# The strain along [0001] under uniaxial stress at which Mg4ZnHgAs4 (P3m1) reaches a target reflectance at 589 nm

The question is which strain along [0001] under uniaxial stress gives Mg4ZnHgAs4 (P3m1) a reflectance at 589 nm of 44.5 %, within 0.1 %. It is answered by calculations with PBEsol, carried out in GPAW 26.7.0. Calculations are available only at the following settings: -4.5, -3, -1.5 and 0 %.

A first calculation at 0 % gives 45.5 %.
The first run was made at a setting at one end of the range, and its value was too high, so only settings on one side remain. The next run therefore uses -3 %, which gives 44.7 %.
The last step went the right way but not far enough, so the next run is at -4.5 %. It gives 44.5 %.
The result agrees with the target of 44.5 % within the tolerance, so the search stops here.